Finding a given mean nearest-neighbour distance among crystals that contain lead

The aim is to identify, among 13 crystals that contain lead, a crystal with a mean nearest-neighbour distance of 2.66 Å within 0.03 Å, calculating the mean nearest-neighbour distance of one candidate after another with SevenNet-0 in SevenNet. For each candidate, the table gives the mean atomic mass, which is known in advance.

```
candidate          structure  mean atomic mass (u)
La2ZrPbO6                R-3                    67
ZrSnPb2O6              Fm-3m                    72
ZrNbPb2O6               P4mm                    69
CsInPb2F6                 R3                    78
ZrRuPb2O6               Pmm2                    70
GeSn4Pb7                  Cm                   166
Sc2SnPbO6                 R3                    51
CsPbF3      cubic perovskite                    79
BaTi2PbO6             P4/mmm                    54
TiNbPb2O6             P4/mmm                    65
Sn2PbTe2Se              P3m1                   130
PbClF                 P4/nmm                    87
CdRh2Ge2Pb                Cm                   112
```

Earlier results for crystals that contain lead point to a tendency for the mean nearest-neighbour distance to be larger when the mean atomic mass is higher, and the search makes use of this.

The crystal Sc2SnPbO6 comes first, and its mean nearest-neighbour distance turns out to be 2.12 Å. Since the result lies below the target, the next candidate should have a higher mean atomic mass. The crystal CdRh2Ge2Pb, with 112 u, gives 2.66 Å. This meets the target of 2.66 Å within the tolerance, so this crystal is the match, after two runs.